Among 11 crystals of four elements, a crystal with a minimum optical phonon frequency of 143.3 cm⁻¹, within 4.0 cm⁻¹, was sought. The minimum optical phonon frequency was calculated for one candidate at a time with PET-OMat-S in UPET.

For each candidate, the bulk modulus is available from earlier calculations and is given in the following table.

```
candidate,structure,bulk modulus (GPa)
MnCo2CuGe2,P-3m1,148.2
NiCuAgSn,Pmm2,108.7
TiFe2RuO6,R3,187.9
Ga4SbAs2N,Pmm2,63.4
FeCoCuPd,Pmmm,161.3
Mn2FeNi4Pt,Pmm2,131.7
Al3NiIrRu,P3m1,192.9
Si4Ge5Pb2C,P3m1,52.7
Si4GeSnC4,P3m1,141.1
NaZn2AlTe4,I-42m,33.6
Ti3Mn3InP,Amm2,132.3
```

Within crystals of four elements, earlier results link a higher bulk modulus to a higher minimum optical phonon frequency in most cases. The candidates were chosen on this basis. The first candidate is Ti3Mn3InP, with a minimum optical phonon frequency of 95.5 cm⁻¹. The result is too low. The next candidate, TiFe2RuO6, has a higher bulk modulus (187.9 GPa) and gives 143.4 cm⁻¹. The result matches the target of 143.3 cm⁻¹ within the tolerance, so this is the crystal sought.